The aim is a longitudinal speed of sound of 4.95 km/s for ZrInCu2 (Heusler), within 0.02 km/s, by changing the pressure. Each setting was calculated with PET-OMAD-S, using UPET. Since the calculations can only be done at 0, 2, 4, 6 and 8 GPa, the question really comes down to which of these settings gets closest.

A first run at 0 GPa gives 4.58 km/s. Starting at an extreme setting has a useful consequence here: the value was too low, so every remaining candidate lies on the same side. The next run used 4 GPa and returned 4.83 km/s.

If the value changed linearly, the target would be reached near 5.9 GPa. So the next run is at 6 GPa, the nearest setting available, giving 4.95 km/s. That is close enough to 4.95 km/s, so no further runs were needed.